### Matching a wanted mean nearest-neighbour distance among crystals that contain iron

Which of 13 crystals that contain iron has a mean nearest-neighbour distance of 2.44 Å, within 0.03 Å? To answer this, the candidates are calculated one at a time with revTPSS in VASP 6.6.1. For each candidate, the known mean atomic mass is listed below.

```
candidate   structure  mean atomic mass (u)
FePd        CsCl type                 81.13
FeNi        CsCl type                 57.27
MnFeNiPt         P4mm                 91.14
CaFeSO         Cmc2_1                 36.00
Mn2FeSnC       P4/mmm                 59.29
MnFe2Ni9        P-3m1                 57.91
FePd          WC type                 81.13
Fe3Si      Cu3Au type                 48.91
Mn2FeO4        spinel                 32.82
Fe3As      Cu3Au type                 60.61
Fe2CoSn         F-43m                 72.33
FeNi2O4        spinel                 33.89
FeHO2            C2/c                 22.21
```

The choice is guided by earlier results. For crystals that contain iron, those with a higher mean atomic mass mostly show a larger mean nearest-neighbour distance.

FePd (WC type) is the first candidate. Its mean nearest-neighbour distance is 2.64 Å. The result is too high. The next candidate is Fe2CoSn, with a lower mean atomic mass of 72.33 u. It gives 2.55 Å. On a straight line through the last two points, the target lies at a mean atomic mass of about 61.57 u. Fe3As, with 60.61 u, is nearest among those left. Its result is 2.58 Å. The result for Fe3As moved away from the target. This goes against the rule of thumb. So the mean atomic mass is not all that counts. The search goes on. Since the result is too high, a candidate with a lower mean atomic mass is chosen. FeNi has a mean atomic mass of 57.27 u and gives 2.43 Å. The value is close enough to 2.44 Å. This crystal is therefore the answer.